For SiC (zinc blende), a uniaxial stress of -3.490 GPa is wanted, with a tolerance of 0.800 GPa. The strain along [001] under uniaxial stress is changed from run to run, and the uniaxial stress is calculated each time with WC in GPAW 26.7.0. Runs are restricted to a fixed set of settings, namely -2.4, -1.2, +1.2 and +2.4 %.

First, the calculation is run at +2.4 %, giving 7.955 GPa. The result obtained so far is too high. This can be corrected by using the fact that more stretching needs more tensile stress. On that basis -1.2 % is chosen, giving -3.746 GPa. This is within the tolerance, so the search is complete.